Search over pressure for a target lattice parameter a in TaC (rock salt)

This search looks for the pressure that brings the lattice parameter a of TaC (rock salt) to 4.4093 Å within 0.0020 Å. All runs use PBEsol in VASP 6.6.1. Runs are possible at 0, 2.5, 5, 7.5 and 10 GPa only, so the answer has to be one of these settings.

A first run is made at 2.5 GPa and gives 4.4329 Å.
It is known that pressure usually shortens the lattice parameters. With the current value too high, this points to 7.5 GPa, and the result there is 4.4127 Å.
The direction was right, the distance not. At 10 GPa, further on, the result is 4.4031 Å.
None of the settings meets the tolerance. The results for 7.5 GPa and 10 GPa, which are neighbours, lie on either side of 4.4093 Å. Closest is 7.5 GPa with 4.4127 Å, and linear interpolation between the two places the target near 8.4 GPa.